The question addressed is which pressure gives LaCd (CsCl type) a lattice parameter a of 3.83 Å to within 0.01 Å. The answer comes from a series of PBEsol calculations in VASP 6.6.1. No runs can be made between the listed settings, which are 0, 1, 2 and 3 GPa.

The initial run is made at 0 GPa and returns 3.86 Å. The value obtained so far is too high. Because pressure usually shortens the lattice parameters, the search moves to 2 GPa, which gives 3.81 Å. A straight line through the last two runs reaches the target at about 1.2 GPa. The nearest available setting is 1 GPa, which gives 3.83 Å. The result is within the tolerance, so the workflow accepts it and stops the search.